Which of 13 crystals of space group I-4m2 that contain arsenic has a band gap of 0.290 eV, within 0.070 eV? To find out, we run HSE06 calculations in VASP 6.6.1, one candidate per run. Before any of these calculations, the crystal structures had been relaxed with PBEsol, which is another method. For every candidate, we already know the mean atomic mass, listed here:

```
candidate   mean atomic mass (u)
Ga3Sb2As                   87.94
In5As2P3                   81.69
Al5As3P2                   42.16
Al2InAsP2                  50.94
Al2BAsP2                   33.61
Ga2InSbAs2                 87.64
In3SbAs2                  102.68
AlIn2As2P                  72.91
SrNiWAs2                   96.00
GaIn4As4P                  85.97
Al3SbAs2                   58.76
Ga2AgAsS2                  64.39
AlB2AsP2                   30.91
```

Because earlier results for crystals of space group I-4m2 that contain arsenic show a higher mean atomic mass mostly paired with a smaller band gap, the mean atomic mass guides which candidate to try.

Starting with In5As2P3, we get a band gap of 1.010 eV.

The result exceeds the target, and the search turns to a higher mean atomic mass. The choice is In3SbAs2, at 102.68 u, which yields 0.278 eV.

Here we have it: this crystal is the one we wanted.